The task is to find the share of Cd replaced by Mg at which LaCd4 (I4/mmm) has a volume per atom of 26.929 Å³, to within 0.100 Å³. Each run uses PBEsol in VASP. Runs can only be done at 0, 37.5, 62.5, 87.5 and 100 %. Nothing in between is available.

At 87.5 %, the first calculation yields 26.321 Å³. Too low so far, and one run alone gives no direction. At 100 %, the second run yields 26.940 Å³. That is close enough to the target of 26.929 Å³, so the search stops here after two runs.